Matching a wanted effective electron mass within a set of crystals of space group Cmc2_1

The target is an effective electron mass of 0.933 mₑ, within 0.070 mₑ. There are 11 crystals of space group Cmc2_1 to choose from. Each is calculated in turn with r2SCAN in VASP. The crystal structures were relaxed beforehand with another method, PBEsol. Earlier calculations give the minimum direct gap of each candidate. The table lists these values.

| candidate | minimum direct gap (eV) |
|---|---|
| Ti2N2O | 2.522 |
| MgCd2Se2S | 2.023 |
| BaMo2Se2O11 | 2.822 |
| MgPb2Se2S | 1.388 |
| Sr2YInSe5 | 1.792 |
| Ba2YInSe5 | 1.564 |
| MgZn2Se2S | 2.696 |
| Mg3Hf2O7 | 5.320 |
| ScTaO4 | 3.901 |
| Ca2YInSe5 | 1.870 |
| YInPb2Se5 | 1.682 |

Among crystals of space group Cmc2_1, a larger minimum direct gap mostly goes with a larger effective electron mass. This follows from earlier results and guides the search.

ScTaO4 is the first candidate. It gives 1.971 mₑ. Too high. A crystal with a smaller minimum direct gap is next. MgCd2Se2S has 2.023 eV and gives 0.174 mₑ. A linear estimate from the last two results gives a minimum direct gap of about 2.816 eV. The closest remaining candidate is BaMo2Se2O11, at 2.822 eV. It gives 2.170 mₑ. The last two results, on a straight line, put the target near 2.327 eV in minimum direct gap. The nearest remaining candidate, Ti2N2O (2.522 eV), gives 0.907 mₑ. This is the crystal we were looking for. No more candidates are needed.